Selecting from crystals of space group P-3m1 that contain nitrogen by Fermi velocity

The question was which of 8 crystals of space group P-3m1 that contain nitrogen had a Fermi velocity of 7.35 ×10⁵ m/s, within 0.09 ×10⁵ m/s. The Fermi velocity was calculated for one candidate at a time with PBE in GPAW. Prior to these calculations, PBEsol had been used to relax the crystal structures.

For all candidates, the mean atomic mass had already been established. It is listed below.

```
candidate	mean atomic mass (u)
VMoN2	43.7
NbMoN2	54.2
Ti2NCl	36.3
TaMoN2	76.2
ZrTaN2	75.0
ZrWN2	75.8
WMoN2	77.0
TaNbN2	75.5
```

Among crystals of space group P-3m1 that contain nitrogen, earlier results had shown that a higher mean atomic mass was mostly accompanied by a higher Fermi velocity. I used this to choose the next candidate.

For the first candidate, NbMoN2, the calculation gave a Fermi velocity of 6.00 ×10⁵ m/s.

The value fell short of the target, and ZrTaN2, whose mean atomic mass of 75.0 u was higher, was calculated next. It gave 4.94 ×10⁵ m/s.

With ZrTaN2, the value moved further from the target, against expectation. This indicated that other factors besides the mean atomic mass played a part, and the search continued. To bring the value up, the search moved to a higher mean atomic mass: WMoN2, with 77.0 u, gave 7.31 ×10⁵ m/s.

This was the crystal that had been sought, and the search ended there.